## Which strain along [11-20] under uniaxial stress gives CdCl2 (R-3m) the wanted transverse strain

Search for CdCl2 (R-3m): at what strain along [11-20] under uniaxial stress is the transverse strain equal to −0.7 %, within 0.1 %? Each run is a PBE+D3(BJ) calculation in VASP. Runs are available only at -2, -1, +1 and +2 %.

Starting at −2 % gives 0.7 %. The value so far is too high. Since a crystal that is stretched in one direction usually shrinks across it, the next setting is −1 %. It gives 0.3 %. The last step moved toward the target but stopped short. A run further on, at +2 %, gives −0.7 %. This meets the target of −0.7 %. No further runs.